The task is to find which of 14 crystals of space group C222 has a shear modulus of 65 GPa, within 2 GPa. The shear modulus is calculated for one candidate at a time with SevenNet-l3i5 in SevenNet.

Values of volume per atom for each candidate, from earlier calculations, are listed below.

\begin{tabular}{lr}
\hline
candidate & volume per atom (Å³) \\
\hline
YCo2Ni2B & 12.4 \\
Ti2NbVGe8 & 15.9 \\
NbSi4Ge6Sn & 23.6 \\
CuAuSn8 & 25.5 \\
Ti3NbSi8 & 14.3 \\
Zr2GeO6 & 23.1 \\
NiCuSn8 & 24.0 \\
YCoNi3B & 12.4 \\
Al5InSb2As4 & 26.9 \\
Ti2TaVSi8 & 13.9 \\
Ti3NbO8 & 12.2 \\
ZrTi2NbO8 & 13.1 \\
AuHgGe8 & 21.0 \\
Zr2CoNi3Si4 & 13.8 \\
\hline
\end{tabular}

For crystals of space group C222, earlier results indicate that a larger volume per atom mostly goes with a lower shear modulus. The next candidate is chosen on this basis. For Ti2NbVGe8, the first candidate, the calculated shear modulus is 58 GPa. Below target. Next is Ti3NbSi8, with a smaller volume per atom (14.3 Å³). Result: 65 GPa. With this result the target of 65 GPa is met. This is the crystal sought.